This search looks for the biaxial strain in the (11-20) plane that gives LaCeCu2Sn2 (P-3m1) a density of 7.16 g/cm³ ± 0.02 g/cm³. The runs are made with PBE in GPAW 26.7.0. The available settings are limited to -1.5, 0, +1.5 and +3 %.

The first run is at -1.5 % and gives 7.46 g/cm³. So far the value is too high. It is known that stretching a crystal usually lowers its density. This points to 0 % as the next setting. The result is 7.30 g/cm³. Joined by a straight line, the last two runs reach the target at about +1.3 %. So the next run is at +1.5 %, the nearest setting available. It gives 7.16 g/cm³. This is within the tolerance of the target. The search ends with three runs in total.